We sought the biaxial strain in the (0001) plane at which the isotopically pure lattice thermal conductivity at 300 K of BaMg2Sb2 (P-3m1) reaches 6.35 W/(m K), within 0.04 W/(m K). The isotopically pure lattice thermal conductivity at 300 K was calculated with PBEsol in VASP. Only -1.6, -0.8, 0, +0.8 and +1.6 % are available as settings for the runs.

The run at +0.8 % gives 6.06 W/(m K). The value is too low, and one run does not show which way to go. A run at -0.8 % gives 6.52 W/(m K).

From a straight line through the last two results, the target lies at about -0.21 %. At 0 %, the closest setting, the value is 6.35 W/(m K). This lies within the tolerance, which ends the search after three runs.